We searched for the biaxial strain in its plane that gave GaTe (single layer) a band gap of 1.545 eV, within 0.010 eV. The calculations used LDA in VASP. We could run the calculations at 0, +0.75, +1.5 and +3 % and at no other settings.

The search began at +3 %, which gave 1.258 eV.

The first run sat at the edge of the available settings, and its value came out too low. That left one side to search. +0.75 % came next and gave 1.480 eV.

Fitting a straight line to the last two points gave about +0.09 %. At 0 %, the nearest available setting, the value was 1.539 eV.

That met the tolerance. The search was over after three runs.